The target is a density of 7.620 g/cm³ for PbF2 (fluorite), with a tolerance of 0.010 g/cm³. The setting to be varied is the biaxial strain in the (110) plane. All runs use MACE-MPA-0 in MACE. Only the settings -1.6, -0.8, 0, +0.8 and +1.6 % can be computed. Values between them are not available.

We begin at 0 %. The result is 7.500 g/cm³. So far the result is too low. It is known that stretching a crystal usually lowers its density. The search therefore moves to -1.6 %. The value there is 7.622 g/cm³. That value falls within the tolerance, and the search stops here.